Locating the number of layers at which HfS2 (CdI2 type) attains a given electron affinity

A series of PBE0@PBE calculations in GPAW 26.7.0 was undertaken to establish the number of layers at which the electron affinity of HfS2 (CdI2 type) lies within 0.006 eV of 4.560 eV. Prior to these calculations, the crystal structures had been relaxed with PBE+D3(BJ). It should be noted that results can be obtained only at 1, 2, 3 and 5 layers.

The initial run was made at 3 layers and produced 4.538 eV.

To determine the direction of change, given that the value is too low, a second run was made at 1 layer. It produced 4.440 eV.

The last step went in the wrong direction, so the next run was made on the other side, at 5 layers. It gave 4.562 eV.

The result is within the tolerance, so no further runs are required.